We seek, among 12 crystals that contain silicon, a crystal whose minimum direct gap equals 4.6 eV to within 0.2 eV. Each candidate is computed in turn with AM05 in VASP.

As a starting point, the table below gives the mean nearest-neighbour distance of each candidate from earlier calculations.

```
candidate,structure,mean nearest-neighbour distance (Å)
Si3GeO8,C2,1.63
SiGe2,C2/m,2.39
SiGeSn2O8,I-4,1.80
SrSiO3,cubic perovskite,1.98
Si3GeC4,Cm,1.89
ZrSiO4,I4_1/amd,1.72
SiGe3,P-6m2,2.42
MgSiP2,I-42d,2.32
Si5Ge,Pmma,2.36
SiC,zinc blende,1.89
HfSiC2,R3m,1.96
SiGe,P-6m2,2.38
```

Within crystals that contain silicon, previous results link a larger mean nearest-neighbour distance mostly to a smaller minimum direct gap. The next candidate is chosen with this in mind.

The first candidate, SiGeSn2O8, gives a minimum direct gap of 1.6 eV. A smaller mean nearest-neighbour distance is needed, and Si3GeO8 (1.63 Å) is calculated next, returning 4.7 eV. With this, the crystal sought is found after two runs.